# Screening crystals of space group Amm2 for a wanted mean nearest-neighbour distance

This search goes through 14 crystals of space group Amm2 to find one with a mean nearest-neighbour distance of 2.0806 Å, within 0.0300 Å. The mean nearest-neighbour distance is calculated for one candidate at a time, using r2SCAN+rVV10 in the unnamed plane-wave code.

For each candidate the mean atomic mass is already available:

| candidate | mean atomic mass (u) |
|---|---|
| PbTiO3 | 60.6 |
| KLaRu2O6 | 47.6 |
| In2ICl | 98.0 |
| Sr3PbO4 | 66.8 |
| Ca2ZrGeO6 | 34.0 |
| V2CrRh5 | 83.6 |
| YNiC2 | 42.9 |
| SrNb6O16 | 39.2 |
| Al3NiCuRu | 50.7 |
| In4As3P | 89.4 |
| Ni2Pd4Si3 | 69.7 |
| ScTaPb2O6 | 73.6 |
| Ga4As3P | 66.8 |
| Ga2PN | 46.1 |

In earlier results for crystals of space group Amm2, the crystals with a larger mean nearest-neighbour distance were mostly the ones with a higher mean atomic mass, so we use the mean atomic mass to guide the search.

First up is Ga2PN, with a mean nearest-neighbour distance of 1.9785 Å. That is too low, so we pick a crystal with a higher mean atomic mass next: Al3NiCuRu, whose mean atomic mass is 50.7 u. It gives 2.4509 Å. From the last two results, a straight line suggests a mean atomic mass of about 47.1 u. Among the remaining crystals, KLaRu2O6 with 47.6 u is closest. It gives 2.0731 Å. This crystal meets the target of 2.0806 Å within the tolerance, and the search ends.